# Effect of strain along [010] under uniaxial stress on the volume per atom of W4TeSe4S3 (Cm)

Goal: find the strain along [010] under uniaxial stress at which W4TeSe4S3 (Cm) has a volume per atom of 20.04 Å³, within 0.02 Å³. We use r2SCAN+D3(BJ) calculations in VASP 6.6.1. The data set covers -1.6, -0.8, 0, +0.8 and +1.6 % and no other settings.

We start at 0 %. This gives 20.26 Å³. So far the result is too high. We know that stretching a crystal usually gives it more volume. This points to -1.6 %, which gives 20.05 Å³. The target is met within the tolerance. The search ends after two runs.